Which of 11 crystals of space group Imm2 has a maximum zone-centre phonon frequency without LO shift of 955.70 cm⁻¹, within 20.00 cm⁻¹? Candidates are calculated one by one with PBEsol in Quantum ESPRESSO 7.5. Candidates with their known mean atomic mass:

| candidate | mean atomic mass (u) |
|---|---|
| Al2BAsP2 | 33.6 |
| Al2GaBi2P | 95.4 |
| MgCd4Se4S | 82.2 |
| Al2GaSb2P | 66.4 |
| Mg3Te2Se | 67.8 |
| LaScInN3 | 56.8 |
| Al2InAsP2 | 50.9 |
| Al2GaP2N | 33.3 |
| Al2GaAs2P | 50.8 |
| MgCd2Te3 | 105.3 |
| GaB2N3 | 22.2 |

Guide for the selection: in earlier results for crystals of space group Imm2, mean atomic masses and maximum zone-centre phonon frequencies without LO shift mostly move in opposite directions.

1. First candidate: Al2InAsP2. Maximum zone-centre phonon frequency without LO shift: 430.17 cm⁻¹.
2. Result too low. Next candidate GaB2N3, mean atomic mass 22.2 u, lower than before. Result 949.13 cm⁻¹.

Target met. This crystal ends the search after two runs.